We sought which of 9 crystals of four elements has an effective hole mass of 0.7 mₑ, within 0.1 mₑ, calculating the effective hole mass one candidate at a time with LDA in CP2K 2026.2. The band gap of each candidate is known from earlier calculations and is listed in the following table.

| candidate | band gap (eV) |
|---|---|
| MgCdTeSe (Pmm2) | 1.05 |
| MgZn2CdO4 (P1) | 0.78 |
| AlGaIn2S6 (R3) | 0.86 |
| MgSnAsP (I2_12_12_1) | 0.99 |
| Sc2AlInN4 (R-3m) | 1.27 |
| ScAl2InS6 (Cm) | 1.36 |
| Ga4Sb2AsP (I-4) | 0.52 |
| ZrTiCo2As2 (P-4m2) | 1.13 |
| Sc2TeSeS (R3m) | 0.79 |

For crystals of four elements, earlier results indicate that the effective hole mass is mostly larger where the band gap is larger. We use this to guide the choice. Calculated first, MgZn2CdO4 has an effective hole mass of 0.5 mₑ. With the result below the target, we turned to AlGaIn2S6, whose band gap of 0.86 eV is larger, and found 0.6 mₑ. The search therefore ends with this crystal, which is the one that was sought.